### Matching a target minimum direct gap across crystals that contain gallium

Among 11 crystals that contain gallium, we look for one with a minimum direct gap of 1.57 eV within 0.08 eV. PBEsol+D3 calculations in GPAW handle one candidate after the other. A prior relaxation with PBE provides the crystal structures for these calculations. The following table gives the known mean atomic mass for all candidates.

| candidate | structure | mean atomic mass (u) |
|---|---|---|
| Ga2Te3 | Cc | 104.45 |
| AlGa2As2P | Imm2 | 57.87 |
| GaAsO4 | P3_121 | 34.77 |
| AlGa2InO6 | Cm | 37.72 |
| Ga2CdSe4 | I-4 | 81.11 |
| GaAlAs2 | P3m1 | 61.64 |
| AlGa2SbAs2 | Imm2 | 73.01 |
| GaAlSb2 | P3m1 | 85.06 |
| Al2GaInCd2O8 | Pm | 42.24 |
| GaP | zinc blende | 50.35 |
| GaAlAs2 | P-4m2 | 61.64 |

This trend holds for crystals that contain gallium in earlier results: as the mean atomic mass gets higher, the minimum direct gap mostly gets smaller. It guides which candidate comes next.

1. The search begins with AlGa2SbAs2, which gives 0.21 eV.
2. Too low, so we choose AlGa2InO6, whose mean atomic mass is lower at 37.72 u. Its result is 2.09 eV.
3. A linear estimate from the last two results places the target near a mean atomic mass of 47.48 u. The closest remaining candidate is GaP, at 50.35 u, which yields 1.57 eV.

After three runs, GaP reaches 1.57 eV, within the tolerance.